Finding a target surface energy among films that contain strontium

The aim was to find, among 8 films that contain strontium, one whose surface energy is 1.16 J/m² to within 0.02 J/m². I used r2SCAN+D4 in the unnamed plane-wave code and calculated one candidate at a time. For each candidate, the mean nearest-neighbour distance is already known from earlier calculations. I collect these values in the following table.

```
candidate       crystal structure    film  mean nearest-neighbour distance (Å)
Sr2As(100)                 I4/mmm   7.1 Å                                3.209
Sr3Al2O6(101)              I4/mmm  11.0 Å                                2.018
Ba2Sr2P2O(100)             I4/mmm   4.8 Å                                2.776
Sr2NF(001)                  Fd-3m   7.9 Å                                2.544
SrCu2O3(100)                 Pmmn   4.0 Å                                1.933
SrSi2(001)                 P4_332   4.9 Å                                2.608
Sr3SiO(001)                  Pnma  10.6 Å                                2.633
SrZnO2(010)                  Pnma   5.0 Å                                2.001
```

I relied on a trend seen in earlier results for films that contain strontium: where the mean nearest-neighbour distance is larger, the surface energy mostly falls.

For the first candidate, Sr2NF(001), the surface energy is 0.61 J/m².

That is too low, so I turned next to a crystal with a smaller mean nearest-neighbour distance: SrCu2O3(100), whose mean nearest-neighbour distance is 1.933 Å. It gives 1.16 J/m².

This crystal meets the target of 1.16 J/m², and I ended the search here.